We have 13 crystals that contain hafnium and want one whose band gap is 1.35 eV, give or take 0.20 eV. The band gap is calculated with GPAW 26.7.0 at the WC level, one crystal at a time. A separate method, PBE, was used to relax the crystal structures before these calculations were run.

The mean atomic mass is already known for all the candidates. It is listed below.

| candidate | structure | mean atomic mass (u) |
|---|---|---|
| ZrHfNb2O8 | Pm | 48.63 |
| ZrHfSi2O8 | Pm | 37.82 |
| Hf2Ge3Sn | I-4m2 | 115.60 |
| HfGeO4 | Cmmm | 52.52 |
| Ca2ZrHfO6 | P4/mmm | 44.59 |
| HfSiGeO6 | P2 | 41.69 |
| BaHfAl2O6 | P4/mmm | 46.58 |
| HfAl2SnO6 | P4/mmm | 44.72 |
| HfNb3Si3Ge | Pm | 76.76 |
| Sr2HfTiO6 | I4/m | 49.76 |
| CaHfAl2O6 | Imm2 | 36.85 |
| HfAl2GeO6 | P4/mmm | 40.11 |
| HfTi3O8 | Cmmm | 37.51 |

For crystals that contain hafnium, earlier results suggest that the band gap is mostly smaller where the mean atomic mass is higher. This is our guide in choosing the next candidate.

1. The search starts with HfTi3O8, for which we obtain 1.92 eV.
2. Since the value is too high, we look for a higher mean atomic mass. BaHfAl2O6 has 46.58 u, and its result is 1.99 eV.
3. The result for BaHfAl2O6 has moved away from the target, against the rule of thumb, so mean atomic mass is not all that counts. We carry on with the search. Since the value is too high, we look for a higher mean atomic mass. HfGeO4 has 52.52 u, and its result is 1.39 eV.

The result is near enough to 1.35 eV, and this crystal is the one we wanted.